**Finding the biaxial strain in the (010) plane that gives CoNiSiGe (Pmm2) the wanted volume per atom**

This search concerns CoNiSiGe (Pmm2). We want the biaxial strain in the (010) plane at which its volume per atom is 11.85 Å³, within 0.02 Å³. All runs use AM05 in VASP 6.6.1. You can run the calculation at -2.4, -1.2, 0, +1.2 and +2.4 %, but at no other setting.

We start at −2.4 %. The result is 11.48 Å³. With 0 % we get 11.72 Å³. We chose this setting because the last value was too low and stretching a crystal usually gives it more volume. From the last two runs, a straight line points to about +1.3 %. We use +1.2 %, the nearest available setting. The result is 11.81 Å³. That was the right direction, but we are not there yet. Next we run at +2.4 %. It gives 11.86 Å³. That meets the target of 11.85 Å³. No more runs are needed. Between the runs, interpolation gives exactly 11.85 Å³ at about +2.16 %.

The table below lists all runs in the order in which they were made.

```
strain (%)  volume per atom (Å³)
−2.4                       11.48
0                          11.72
1.2                        11.81
2.4                        11.86
```